# Tuning the mean nearest-neighbour distance of VSbC2 (single layer) through the biaxial strain in its plane

This search aims to find the biaxial strain in its plane at which VSbC2 (single layer) attains a mean nearest-neighbour distance of 2.010 Å, to within 0.002 Å, using PBE calculations in VASP 6.6.1. Because the runs could be performed only at -1.2, 0, +1.2 and +2.4 %, the search for the wanted value is restricted to these settings.

The search opens with a run at -1.2 %, which gives 1.999 Å.

The value so far was too low. Because stretching a crystal usually moves its atoms apart, the next run used 0 %, which gave 2.010 Å.

The result falls within the tolerance, which ends the search after two runs.